Al3B5N8 (P-6m2): finding the pressure for a given lattice parameter c

Problem: at which pressure does the lattice parameter c of Al3B5N8 (P-6m2) reach 26.462 Å, to within 0.300 Å? This is answered by calculations with rev-vdW-DF2 in VASP 6.6.1. The available settings are 0, 2, 4, 6 and 8 GPa. Runs cannot be performed anywhere else.

Starting at 0 GPa, the calculation gives 27.141 Å.

The value so far is too high. Since pressure usually shortens the lattice parameters, the next setting to try is 2 GPa, which gives 25.618 Å. No setting meets the tolerance. The neighbouring settings 0 GPa and 2 GPa give results either side of the target of 26.462 Å, but neither lies close enough. The nearer is 0 GPa, with 27.141 Å, and a straight line between the two results reaches 26.462 Å at about 0.9 GPa.